There are 9 films with (111) faces that contain palladium to choose from, and the target is a surface energy of 1.703 J/m², within 0.030 J/m². Each candidate gets its own MACE-MPA-0 calculation in MACE.

For every candidate, the mean nearest-neighbour distance is known from previous calculations:

\begin{tabular}{lrrr}
\hline
candidate & crystal structure & film & mean nearest-neighbour distance (Å) \\
\hline
PdRu3(111) & Cu3Au type & 17.5 Å & 2.65 \\
PdPt3(111) & Cu3Au type & 6.9 Å & 2.80 \\
Ag3Pd(111) & Cu3Au type & 9.4 Å & 2.86 \\
Pd(111) & fcc & 4.5 Å & 2.80 \\
Ni3Pd(111) & Cu3Au type & 4.2 Å & 2.47 \\
TiPd3(111) & Cu3Au type & 8.9 Å & 2.62 \\
PdTe2(111) & Pa-3 & 3.8 Å & 2.86 \\
Fe3Pd(111) & Cu3Au type & 6.5 Å & 2.57 \\
FePd3(111) & Cu3Au type & 6.6 Å & 2.71 \\
\hline
\end{tabular}

For films with (111) faces that contain palladium, earlier calculations suggest that the surface energy is mostly lower when the mean nearest-neighbour distance is larger. The choice of candidates follows that trend.

Starting with TiPd3(111), the calculation gives 1.501 J/m².

To bring the value up, a crystal with a smaller mean nearest-neighbour distance is chosen: Fe3Pd(111), at 2.57 Å. It gives 1.687 J/m².

This is the crystal the search was looking for, found after two runs.